Which of the crystals that contain cobalt has the formation energy we need

Among 13 crystals that contain cobalt, the aim was to find one whose formation energy is -0.410 eV/atom, give or take 0.020 eV/atom. Each candidate was calculated in turn with PBEsol, using GPAW. The mean atomic mass of each candidate, which was already available, is shown in the table that follows.

| candidate | structure | mean atomic mass (u) |
|---|---|---|
| AlGa2Co3 | I4/mmm | 57.2 |
| Fe2Co3Pd3 | P-4m2 | 76.0 |
| CoPtSi4 | I4_1/amd | 61.1 |
| CoNi2PtSi2Ge2 | Pm | 71.6 |
| CoCuSbAs | P3m1 | 79.8 |
| Fe2CoRh | Cmmm | 68.4 |
| Co5Rh | C2/m | 66.3 |
| GaFe2Co | Heusler | 60.1 |
| LuYCo6B4 | P6/mmm | 55.1 |
| Mg5Co9Sb7 | P-6 | 71.6 |
| CoCuPt | P3m1 | 105.9 |
| Co4AgPd3 | R-3m | 82.9 |
| Mn3CoNiPt | P4mm | 79.6 |

I chose candidates with one trend in mind: in earlier results for crystals that contain cobalt, those with a higher mean atomic mass tend to have a higher formation energy.

For Mg5Co9Sb7, the first candidate, the formation energy came out as -0.075 eV/atom. With the result too high, I turned to LuYCo6B4, which has a lower mean atomic mass (55.1 u), and obtained -0.571 eV/atom. A straight line through the last two results puts the target at a mean atomic mass of about 60.5 u. Of those left, GaFe2Co comes nearest with 60.1 u, and it gave -0.057 eV/atom. A linear estimate based on the last two runs points to a mean atomic mass of about 56.7 u, so I took AlGa2Co3, whose mean atomic mass of 57.2 u is the nearest remaining. It gave -0.414 eV/atom. So this is the crystal in question, and the search ended after four runs.